The task was to find the share of N replaced by P at which the mean nearest-neighbour distance of BN (single layer) reached 1.59 Å, within 0.02 Å. This was answered with calculations using CHGNet 0.3.0 in the chgnet package. Calculations were possible only at 0, 33.3, 66.7 and 100 %, so the search was restricted to these settings.

The first run, at 33.3 %, gave 1.53 Å. Because the value was too low and one run could not tell the direction, the next run was placed at 66.7 %. It gave 1.60 Å. That result was close enough to 1.59 Å, so the search stopped after two runs.